To find which of 11 crystals that contain nitrogen reaches a band gap of 1.916 eV (within 0.100 eV), I ran revTPSS in VASP on one candidate after another.

The table below lists the mean nearest-neighbour distance of every candidate, as known from earlier calculations.

<table>
<tr><th>candidate</th><th>mean nearest-neighbour distance (Å)</th></tr>
<tr><td>ZrCdN2 (R-3m)</td><td>2.294</td></tr>
<tr><td>Sc4AlGaN6 (Cmmm)</td><td>2.136</td></tr>
<tr><td>Zr3AlN (Cmcm)</td><td>2.390</td></tr>
<tr><td>Fe3PdN (Pm-3m)</td><td>2.068</td></tr>
<tr><td>Al2GaBN4 (I-42m)</td><td>1.727</td></tr>
<tr><td>ZrNbN2 (P4/mmm)</td><td>2.247</td></tr>
<tr><td>AlN (NiAs type)</td><td>2.043</td></tr>
<tr><td>InAlN2 (P-4m2)</td><td>1.980</td></tr>
<tr><td>Sc2GaN3 (P-3m1)</td><td>2.201</td></tr>
<tr><td>Ge3N4 (Fd-3m)</td><td>1.945</td></tr>
<tr><td>InAlN2 (R3m)</td><td>1.979</td></tr>
</table>

I chose the next candidate using a trend from earlier results: for crystals that contain nitrogen, a larger mean nearest-neighbour distance mostly means a smaller band gap.

The first run, on Sc4AlGaN6, gives 0.359 eV. The value is too low, so Ge3N4 is tried next for its smaller mean nearest-neighbour distance of 1.945 Å. It gives 1.896 eV. So this crystal is the answer, after two runs.